At what biaxial strain in the (110) plane does Sr2TaGaO6 (Fm-3m) have a volume per atom of 12.68 Å³, to within 0.03 Å³? I find out with calculations in CP2K 2026.2, using PBE. For this question I am restricted to runs at 0, +1, +2 and +3 %.

A first calculation at +2 % yields 13.03 Å³.

So far the result is too high. It is known that stretching a crystal usually gives it more volume. This points me to +1 %, and that run gives 12.86 Å³.

A linear estimate from the last two runs puts the target near -0.1 %. I run at 0 %, the closest available setting, and get 12.69 Å³.

With this value inside the tolerance, the search is complete after three runs.